Searching crystals that contain aluminium for a set band gap

Which of 10 crystals that contain aluminium had a band gap of 3.8 eV, within 0.2 eV? We calculated one candidate after another with HSE06 in VASP 6.6.1. All structures had first been relaxed with PBEsol.

The table gives the mean atomic mass of each candidate, known in advance.

```
candidate	structure	mean atomic mass (u)
AlIn2Sb2N	P3m1	85.69
ScAl2In3N6	P31m	43.95
AlMo3	Fm-3m	78.71
Al5InAs2P4	P1	43.62
AlIn2AsP2	I-4m2	65.58
Y2ScAlO6	P4/mmm	34.57
Al4Sb3P	P-43m	63.02
Al4GaBN6	P3m1	22.71
YAl2InO6	P-3m1	35.37
AlFeAs2Se6	R3m	70.65
```

In earlier results for crystals that contain aluminium, the band gap was mostly smaller when the mean atomic mass was higher. The candidates were chosen with this in mind. The band gap of ScAl2In3N6, the first candidate, was 2.5 eV. This was too low, so the next candidate had a lower mean atomic mass: Y2ScAlO6, at 34.57 u. It gave 3.9 eV. With this result the crystal was identified, and the search was complete.